I looked among 10 films with (110) faces for a minimum direct gap of 2.9 eV, within 0.1 eV. The minimum direct gap was calculated for one candidate after another, with PBEsol in the unnamed code.

Earlier calculations give the mean nearest-neighbour distance of all candidates, as listed below.

| candidate | crystal structure | film | mean nearest-neighbour distance (Å) |
|---|---|---|---|
| PtSnTe4(110) | Imma | 5.7 Å | 2.64 |
| Mg2C(110) | antifluorite | 11.5 Å | 2.29 |
| Lu2Si2O7(110) | C2/m | 10.6 Å | 1.73 |
| KNaSe(110) | half-Heusler | 12.9 Å | 3.03 |
| BaSrBiCl(110) | P4/mmm | 13.2 Å | 3.22 |
| HfSiO4(110) | I4_1/amd | 11.6 Å | 1.72 |
| CuBSe2(110) | I-42d | 7.4 Å | 2.10 |
| TaAgS3(110) | Cmcm | 6.5 Å | 2.41 |
| ZnMoO4(110) | P2/c | 7.2 Å | 1.81 |
| InAs(110) | zinc blende | 6.5 Å | 2.63 |

I relied on a trend seen in earlier results for films with (110) faces: where the mean nearest-neighbour distance is larger, the minimum direct gap mostly falls.

My first calculation was for PtSnTe4(110). The result is 0.5 eV.

Too low, so I looked for a smaller mean nearest-neighbour distance and took ZnMoO4(110) (1.81 Å). The result is 2.6 eV.

The result lies below the target, so the next candidate was HfSiO4(110), with a smaller mean nearest-neighbour distance of 1.72 Å. Its result is 4.6 eV.

A straight line through the last two results puts the target at a mean nearest-neighbour distance of about 1.80 Å. Of the remaining candidates, Lu2Si2O7(110) comes nearest, at 1.73 Å. It gives 4.1 eV.

I made four runs in total and did not find the crystal I was looking for. By the rule behind the search and the values obtained, its mean nearest-neighbour distance should lie between 1.73 Å and 1.81 Å. None of the candidates left untried falls in that window. The nearest value came from ZnMoO4(110), with 2.6 eV.